For In4NiCu7 (P-3m1), the pressure was sought at which the calculated lattice parameter a equals 4.213 Å within 0.007 Å. All runs used r2SCAN in VASP. Runs are restricted to 0, 4, 8, 12 and 16 GPa.

A value of 4.316 Å is obtained in the first run, at 0 GPa. It is known that pressure usually shortens the lattice parameters. With the current value too high, 8 GPa is chosen next and yields 4.239 Å. Joining the last two runs by a straight line gives an estimate of about 10.7 GPa, and the closest setting that can be used, 12 GPa, gives 4.208 Å. The result meets the target of 4.213 Å within the tolerance, which ends the search.

Below, the complete set of runs described in this section is given in the sequence in which they were made.

```
pressure (GPa)  a (Å)
0               4.316
8               4.239
12              4.208
```